Which of 9 crystals that contain copper has a volume per atom of 14.1 Å³, within 0.3 Å³? We calculate volume per atom for one candidate at a time, at the PBE level with VASP.

The mean atomic mass of each candidate is already known and listed below.

| candidate | structure | mean atomic mass (u) |
|---|---|---|
| SrCuO2 | P4/mmm | 45.8 |
| Al3Cu3Rh2 | P-6m2 | 59.7 |
| Ti2CuPt | P4/mmm | 88.6 |
| GaInCu2O4 | P-3m1 | 47.0 |
| MnGaCu2Se4 | I-4 | 71.0 |
| Zn6Cu2CO | P4/mmm | 54.7 |
| Mn2InCu3 | Cmc2_1 | 69.2 |
| Li4FeCuO4 | P2/m | 21.1 |
| CuRu2P2I2 | F-43m | 83.1 |

Earlier results for crystals that contain copper indicate that those with a higher mean atomic mass mostly have a larger volume per atom, which is used to guide the search.

For SrCuO2, the first candidate, the calculated volume per atom is 13.7 Å³. Since the value is too low, GaInCu2O4 is tried next, having a higher mean atomic mass of 47.0 u. It yields 12.9 Å³. This departure for GaInCu2O4 shows that mean atomic mass does not fully determine the outcome. We continue with the remaining candidates. A higher mean atomic mass is needed, and Al3Cu3Rh2 (59.7 u) is calculated next, returning 14.6 Å³. Linear estimation from the latest pair suggests a mean atomic mass near 56.0 u, so Zn6Cu2CO (54.7 u) is next, yielding 14.2 Å³. Zn6Cu2CO meets the target with 14.2 Å³, after four runs.